At which biaxial strain in the (111) plane does the volume per atom of CoSi2 (fluorite) come to 12.16 Å³, to within 0.01 Å³? Calculations with LDA in SIESTA are used to answer this. Calculations are available only at the following settings: -1.5, -1, -0.5 and 0 %.

The initial setting is -1.5 %, and the corresponding result is 12.09 Å³. So far the result is too low. It is known that stretching a crystal usually gives it more volume. The search therefore moves to -1 %, which yields 12.16 Å³. This value meets the target of 12.16 Å³ within the tolerance, which concludes the search.